We want to know at which biaxial strain in the (11-20) plane the volume per atom of AuSn (NiAs type) comes to 22.38 Å³, give or take 0.03 Å³. The calculations were done with PBEsol in VASP. Keep in mind that we can run it at -1.6, -0.8, 0, +0.8 and +1.6 %, and at no other setting.

Starting at 0 %, the result was 22.52 Å³. Up to now the value is too high. It is known that stretching a crystal usually gives it more volume. Following that, the search moves on to −1.6 %, where the result is 22.21 Å³.

A linear estimate from the last two runs gives about −0.72 %. The next run was therefore at −0.8 %, the nearest available setting, with a result of 22.37 Å³. That meets the target within the tolerance, so there was no need to go further. In all, the search used three runs.